Our goal here: a density of 5.24 g/cm³ for WSiO5 (I4mm), within 0.03 g/cm³, by choosing the right pressure. All runs are done with PBEsol in VASP 6.6.1. You can pick from 0, 5, 10, 15 and 20 GPa, and no other settings are possible for the runs.

The first setting is 15 GPa, which gives 5.11 g/cm³. We know that pressure raises the density. With the current value too low, that points towards 20 GPa, and the run there gives 5.26 g/cm³. That is close enough to 5.24 g/cm³, and the search ends after two runs. For the record, interpolation between runs gives about 19.33 GPa for exactly 5.24 g/cm³.